At which share of Zn replaced by Cd does the lattice parameter a of MgZn3O4 (Pm) reach 5.5740 Å, within 0.0200 Å? This was determined with WC calculations in SIESTA. At 0, 33.3, 66.7 and 100 %, and at no other setting, runs could be performed.

Starting at 33.3 %, the calculation yields 5.3353 Å. Because the value is too low and one point alone gives no direction, the next run is placed at 100 %. It yields 5.5876 Å. That is close enough to 5.5740 Å, and the search concludes after two runs.